I had 13 crystals that contain indium and wanted one with a band gap of 2.099 eV, give or take 0.090 eV. Using GLLB-SC in GPAW, I calculated the band gap for one candidate after another. The geometries were relaxed beforehand, using r2SCAN. The mean atomic mass is already known for all candidates, as listed here:

```
candidate,structure,mean atomic mass (u)
Sc3InN4,Pmm2,38
In2Sn2O7,Fd-3m,53
InPS4,I-4,46
In3Ru,P4_2/mnm,111
InP,zinc blende,73
In3AsP2,P3m1,80
Al3InAs4,P-43m,62
AlGa2In3P6,Pm,58
AlInAsP,R3m,62
Na3In2CoO6,C2/m,38
InAgS2,P-4m2,72
Sc2InN3,I4/mmm,41
Al2GaInP4,Amm2,45
```

Earlier results offer a useful hint for crystals that contain indium. Those with a higher mean atomic mass mostly have a smaller band gap, so I chose with that in mind. The first candidate is InAgS2, and its band gap comes out as 1.238 eV. Since the value is too low, I chose In2Sn2O7, with a mean atomic mass of 53 u, which is lower. The result is 2.125 eV. That value is what I was looking for, so the search ends with this crystal.